The task is to find the strain along [010] under uniaxial stress at which W3MoSe6S2 (Pm) has a density of 8.012 g/cm³, give or take 0.010 g/cm³. We use MACE-MPA-0+D3(BJ) in MACE 0.3.16 and try one setting after another. Only 0, +1.5, +3 and +4.5 % are available as settings for the runs, and any answer must be chosen from among them.

To get started, we calculate at 0 % and obtain 8.182 g/cm³. Since the result so far is too high and since stretching a crystal usually lowers its density, the sensible next step is +1.5 %. Running it gives 8.108 g/cm³.

A straight line through the last two runs reaches the target at about +3.4 %. The nearest setting available is +3 %, and it gives 8.038 g/cm³. We moved the right way, but the target has not been reached yet. The next run, further on at +4.5 %, gives 7.972 g/cm³. The target 8.012 g/cm³ lies between the results for +3 % and +4.5 %, which are neighbouring settings, yet neither result falls within the tolerance. The closer of the two is +3 %, with 8.038 g/cm³. A straight line between the two results would reach the target at about +3.6 %.